**Control of the biaxial strain in the (0001) plane to set the density of Hf8C5 (R-3m)**

Objective: the biaxial strain in the (0001) plane at which Hf8C5 (R-3m) has a density of 12.58 g/cm³, to within 0.03 g/cm³. Method: SevenNet-0 as implemented in SevenNet 0.13.0. Calculations are available only at the following settings: -2, -1, 0, +1 and +2 %.

Starting at +2 %, the calculation returns 12.19 g/cm³.

It is known that stretching a crystal usually lowers its density. As the value so far is too low, the search moves to +1 %, which gives 12.32 g/cm³.

A linear fit to the two most recent results places the target near -1.0 %. At -1 %, the nearest setting available, the result is 12.59 g/cm³.

This agrees with the target within the tolerance. The search ends after three runs.